**Screening crystals that contain cobalt for a crystal with a given density**

Using PBE in VASP 6.6.1, we compute the density of 8 crystals that contain cobalt one by one until a candidate reaches 8.828 g/cm³ within 0.300 g/cm³.

The table below lists the mean atomic mass, which we know in advance for all candidates.

| candidate | structure | mean atomic mass (u) |
|---|---|---|
| VCo2Sn | Heusler | 71.88 |
| CoAgC2 | Amm2 | 47.71 |
| Co3NiPdPt | Pmm2 | 89.50 |
| Co3Mo | Cu3Au type | 68.19 |
| Al8CoCuPtRh | Cmmm | 53.03 |
| CoPtB2 | Pmn2_1 | 68.91 |
| CoNi4Si10 | Immm | 38.30 |
| AlInCo2Cu2 | P3m1 | 64.46 |

Earlier results for crystals that contain cobalt show that those with a higher mean atomic mass mostly have a higher density, and this guides the choice of candidates. Our first calculation, for AlInCo2Cu2, gives 7.630 g/cm³. Since the result is too low, the next candidate has a higher mean atomic mass. VCo2Sn (71.88 u) gives 8.762 g/cm³. The value matches the target of 8.828 g/cm³ within the tolerance, so this crystal ends the search after two runs.